The aim was to find which of 10 films with (111) faces had a net spin moment per atom of 2.527 μB, within 0.090 μB. The net spin moment per atom was calculated for one candidate at a time with PBEsol in SIESTA 5.4.2. Before these calculations, all structures were relaxed with PBE.

The density of states near the Fermi level of each candidate was known from earlier calculations and is listed below.

```
candidate	crystal structure	film	DOS within 0.2 eV of the Fermi level (states/eV per atom)
Fe3Pt(111)	Cu3Au type	4.3 Å	1.185
Fe(111)	bcc	7.4 Å	1.031
VPt3(111)	Cu3Au type	13.6 Å	1.209
Mn3Fe3Pt2(111)	–	9 Å, Mn at the surface	1.080
Ni6PtGe(111)	–	8 Å, Ge at the surface	1.578
Ni3Pt(111)	–	8 Å, Pt at the surface	1.722
MnNi6Pt(111)	–	8 Å, Mn at the surface	1.330
MnNi3(111)	Cu3Au type	4.1 Å	1.210
Fe3Pt2Os3(111)	–	9 Å, Os at the surface	1.060
FeNi6Pt(111)	–	8 Å, Fe at the surface	1.425
```

For films with (111) faces, earlier results indicated that the net spin moment per atom is mostly smaller where the density of states near the Fermi level is higher. This was used to pick candidates.

MnNi6Pt(111) was taken as the first candidate. Its net spin moment per atom was 1.023 μB. The value fell short of the target, so the search moved to a lower density of states near the Fermi level, taking Fe(111) (1.031 states/eV per atom). It gave 2.579 μB. The search ended here, since this crystal was the one being looked for.